### Target density of AlNiRu2 (Heusler): search over pressure

Runs with SevenNet-l3i5 in SevenNet 0.13.0 determine at which pressure the density of AlNiRu2 (Heusler) comes to 9.353 g/cm³, within 0.010 g/cm³. No settings other than 0, 2, 4, 6 and 8 GPa are available for runs.

The search starts at 2 GPa, with a result of 9.284 g/cm³. The current value is too low. It is known that pressure raises the density. The next setting is therefore 6 GPa, giving 9.432 g/cm³. The last two runs, joined by a straight line, put the target at about 3.9 GPa. The run at 4 GPa, nearest available, gives 9.359 g/cm³. That is close enough to the target, so the search stops here.